Among 12 crystals that contain iron, one with a density of states near the Fermi level of 0.612 states/eV per atom, within 0.020 states/eV per atom, is sought. Candidates are calculated one at a time with PBE in VASP 6.6.1.

For all candidates, the mean atomic mass is known in advance:

```
candidate           mean atomic mass (u)
Fe2Co3Pt (Cmmm)                    80.59
Cr3FeC4 (Pmmm)                     32.48
La2CrFeO6 (R-3)                    48.17
FeCo3Ni4 (P2/m)                    58.43
Zn4FeCu (P6/mmm)                   63.49
Fe2Ni3Pt2 (I4/mmm)                 96.85
SrFe2SnO6 (P4/mmm)                 41.40
GaFe2P (P2_1)                      53.10
FeAuSe2 (R3m)                     102.69
LiMnFeNi (Pmmm)                    44.10
LaZrFe4Si4 (C2/m)                  56.59
Fe2Co3Pt3 (P-4m2)                 109.22
```

Among crystals that contain iron, a higher mean atomic mass has mostly come with a higher density of states near the Fermi level in earlier results, which guides the selection.

1. The first candidate is Fe2Co3Pt, with a density of states near the Fermi level of 0.865 states/eV per atom.
2. Since the result is too high, LaZrFe4Si4 is taken next, with its lower mean atomic mass of 56.59 u. It gives 0.786 states/eV per atom.
3. Too high. Moving to a lower mean atomic mass, the next candidate is SrFe2SnO6 (41.40 u), which gives 0.318 states/eV per atom.
4. A straight line through the last two results puts the target at a mean atomic mass of about 50.94 u. Of the crystals left, GaFe2P comes nearest, at 53.10 u, and gives 0.773 states/eV per atom.
5. A linear estimate from the last two results places the target near a mean atomic mass of 48.96 u. The closest remaining candidate is La2CrFeO6 (48.17 u), which gives 0.620 states/eV per atom.

This crystal is therefore the one sought, found after five runs.